Selection of a crystal by density from crystals of space group P6/mmm

Among 13 crystals of space group P6/mmm, a crystal with a density of 3.9 g/cm³, within 0.4 g/cm³, was sought by calculating the density of one candidate after another with MACE-MPA-0 in MACE. For all candidates, the mean atomic mass is known beforehand, as shown below.

```json
[
  {"candidate": "NdMn6Si6", "mean atomic mass (u)": 49.4},
  {"candidate": "ErZn5", "mean atomic mass (u)": 82.4},
  {"candidate": "YP2", "mean atomic mass (u)": 50.3},
  {"candidate": "LaFe3Sn2", "mean atomic mass (u)": 90.6},
  {"candidate": "NbCo6Si6", "mean atomic mass (u)": 47.3},
  {"candidate": "CaZn2", "mean atomic mass (u)": 56.9},
  {"candidate": "YbPt5", "mean atomic mass (u)": 191.4},
  {"candidate": "LaAl3Pd2", "mean atomic mass (u)": 72.1},
  {"candidate": "LaPd2", "mean atomic mass (u)": 117.2},
  {"candidate": "ScB2", "mean atomic mass (u)": 22.2},
  {"candidate": "LuB2", "mean atomic mass (u)": 65.5},
  {"candidate": "NbIr6Ge6", "mean atomic mass (u)": 129.4},
  {"candidate": "LaCo5", "mean atomic mass (u)": 72.3}
]
```

Among crystals of space group P6/mmm, a higher mean atomic mass has in earlier results mostly gone with a higher density, which served as a guide in choosing the next candidate. For NbIr6Ge6, the first crystal calculated, the density is 13.6 g/cm³. The value being too high, the search turns to ScB2, which has a lower mean atomic mass (22.2 u). Its calculated value is 3.7 g/cm³. Its result meets the target of 3.9 g/cm³ within the tolerance, which identifies it as the crystal sought.